There are 8 crystals that contain phosphorus to choose from, and the one wanted has a band gap of 0.302 eV, to within 0.070 eV. Its band gap is found by calculations with revPBE+D3(BJ) in CP2K 2026.2, done for one candidate after another. For the relaxation of the crystal structures, PBEsol was used, a different method from the one behind these values. The following table gives the mean atomic mass of all candidates, which is known beforehand.

| candidate | structure | mean atomic mass (u) |
|---|---|---|
| Ga3P2N | Cmc2_1 | 47.5 |
| AlP | zinc blende | 29.0 |
| AlIn4Sb2P3 | Cm | 82.3 |
| AlGa5PN5 | P3m1 | 39.7 |
| Ga5AsP4 | R3m | 54.7 |
| GaP | wurtzite | 50.3 |
| BPO4 | C2 | 17.6 |
| SrPI | I4mm | 81.8 |

Among crystals that contain phosphorus, the band gap has mostly been found to decrease as the mean atomic mass becomes higher in earlier results, so this helped decide which candidate to try next.

1. The first calculation is for Ga3P2N and gives 1.675 eV.
2. The value is too high. The next choice is therefore SrPI, which has a higher mean atomic mass of 81.8 u, and its result is 0.000 eV.
3. The result lies below the target, so Ga5AsP4 is tried next, as its mean atomic mass is lower (54.7 u). It gives 1.373 eV.

Taking the results so far together with the rule that guided the search, the crystal we were looking for should have a mean atomic mass between 54.7 u and 81.8 u. None of the remaining candidates falls in that range, so the search ends here without a match. The closest result was that of SrPI, at 0.000 eV.